The question is which of 9 crystals that contain titanium comes within 20 cm⁻¹ of a maximum zone-centre phonon frequency without LO shift of 583 cm⁻¹. Calculations with PBE in GPAW check one candidate at a time. The mean atomic mass of every candidate is already known:

```json
[
  {"candidate": "TiMoN2", "structure": "P-6m2", "mean atomic mass (u)": 43.0},
  {"candidate": "TiTaC", "structure": "P3m1", "mean atomic mass (u)": 80.3},
  {"candidate": "Ti2N2O", "structure": "Cmc2_1", "mean atomic mass (u)": 27.9},
  {"candidate": "TiSi2", "structure": "fluorite", "mean atomic mass (u)": 34.7},
  {"candidate": "TiH2", "structure": "fluorite", "mean atomic mass (u)": 16.6},
  {"candidate": "ZrTiGe2O6", "structure": "I4mm", "mean atomic mass (u)": 38.0},
  {"candidate": "CaTiSO2", "structure": "P4/mmm", "mean atomic mass (u)": 30.4},
  {"candidate": "Ti2RuRe", "structure": "Heusler", "mean atomic mass (u)": 95.8},
  {"candidate": "TiNbGe2", "structure": "Cmmm", "mean atomic mass (u)": 71.5}
]
```

Earlier results on crystals that contain titanium guide the selection. Where the mean atomic mass is higher, the maximum zone-centre phonon frequency without LO shift is mostly lower. We start with TiH2. Its maximum zone-centre phonon frequency without LO shift comes out as 1290 cm⁻¹. Since the value is too high, we choose TiNbGe2, whose mean atomic mass is higher at 71.5 u. Its result is 277 cm⁻¹. The value is too low. Next comes TiMoN2, with a lower mean atomic mass of 43.0 u, and it gives 577 cm⁻¹. This crystal meets the target of 583 cm⁻¹. The search ends after three runs.